Worked example: which of the crystals that contain tantalum has the wanted volume per atom

The task is to find, among 11 crystals that contain tantalum, a crystal with a volume per atom of 13.444 Å³, within 0.200 Å³. The volume per atom is computed for one candidate after another, using LAK in VASP. The mean atomic mass of each candidate is already known. It is listed below.

| candidate | structure | mean atomic mass (u) |
|---|---|---|
| TiTaCo5Ru | Pmm2 | 78.1 |
| Hf2Ta2NbC5 | Imm2 | 87.2 |
| TaNb2P3 | I4/mmm | 76.6 |
| HfTaCN | R3m | 96.4 |
| Ta3Si | Pm-3n | 142.7 |
| TaNb2VN4 | Pmm2 | 59.2 |
| TaMoC2 | P4/mmm | 75.2 |
| Ta3Mo | Fm-3m | 159.7 |
| ZrTaV2Ge2 | P4mm | 86.6 |
| TiTa3Si8 | C222 | 67.9 |
| Ba2TaGaO6 | Fm-3m | 62.1 |

Among crystals that contain tantalum, a higher mean atomic mass mostly goes with a larger volume per atom. This is known from earlier results. It helps us choose the next candidate.

1. The first candidate is TaNb2P3. Its volume per atom comes out as 16.641 Å³.
2. The last result lies above the target. We pick TaNb2VN4, since its mean atomic mass of 59.2 u is lower. Its result is 10.586 Å³.
3. We draw a straight line through the last two results. It reaches the target near a mean atomic mass of 67.4 u. The closest candidate left is TiTa3Si8 (67.9 u), which gives 14.589 Å³.
4. From the last two points, a straight line predicts a mean atomic mass of roughly 65.4 u. The nearest remaining crystal is Ba2TaGaO6, with 62.1 u. It yields 13.495 Å³.

This is within the tolerance. So this crystal is the one we were looking for.